**Screening crystals that contain silver for a target band gap**

I was looking for one among 11 crystals that contain silver with a band gap of 1.51 eV, to within 0.10 eV. Each candidate was calculated in turn in the unnamed plane-wave code using HSE06.

I already had the mean atomic mass for all candidates:

| candidate | mean atomic mass (u) |
|---|---|
| Al2CuAgTe4 (I-42m) | 92.0 |
| LiAl2AgS4 (I-4) | 37.1 |
| InAgO2 (R-3m) | 63.7 |
| AlGa2Ag3S6 (P31m) | 56.9 |
| In5Ag (P4/mmm) | 113.7 |
| LiAl2AgSe4 (I-4) | 60.6 |
| AlAgSe2 (I-42d) | 73.2 |
| Ti2Al3Ag3 (Pm) | 62.5 |
| CdAg2SnTe3S (P1) | 107.7 |
| Ca2GaAgTe4 (I-42m) | 96.0 |
| In2CuAgTe2Se2 (C2) | 101.8 |

Earlier results for crystals that contain silver showed that those with a higher mean atomic mass mostly had a smaller band gap, so I used that to guide the choice. I started with In5Ag, which gave 0.00 eV. The result fell short, so the next pick was Al2CuAgTe4, which has a lower mean atomic mass (92.0 u). That gave 1.48 eV. With this crystal inside the tolerance, the search was complete after two runs.